Screening crystals that contain phosphorus for a chosen minimum direct gap

I looked among 13 crystals that contain phosphorus for a minimum direct gap of 1.4 eV, within 0.2 eV. The minimum direct gap was calculated for one candidate after another, with HSE06@PBE in GPAW. For the structures I relied on a prior relaxation with r2SCAN.

For all candidates, the mean atomic mass was known beforehand. It is listed here.

```
candidate     structure  mean atomic mass (u)
Ba3AlPO7         P6_3mc                    48
AlGaIn3As3P2         Cm                    73
AlGa2In3P6           Pm                    58
Al3InAs2P2           Pm                    51
AlGa2InP4            Cm                    51
Al2AsP            P-4m2                    40
Ga3Sb2P            Imm2                    81
Ca2ZnP2          I4/mmm                    41
GaInP2              R3m                    62
Al6SbAs3P2           Cm                    48
BPO4                I-4                    18
Al5In3P8           P3m1                    45
Ga6As5P              Cm                    69
```

I relied on a trend seen in earlier results for crystals that contain phosphorus: where the mean atomic mass is higher, the minimum direct gap mostly falls. The first candidate is Ba3AlPO7, and its minimum direct gap comes out as 5.0 eV. The result lies above the target, so the next candidate was AlGaIn3As3P2, with a higher mean atomic mass of 73 u. Its result is 1.1 eV. A straight line through the last two results puts the target at a mean atomic mass of about 71 u. Of the remaining candidates, Ga6As5P comes nearest, at 69 u. It gives 1.4 eV. This is the crystal sought, with a value that matches 1.4 eV within the tolerance.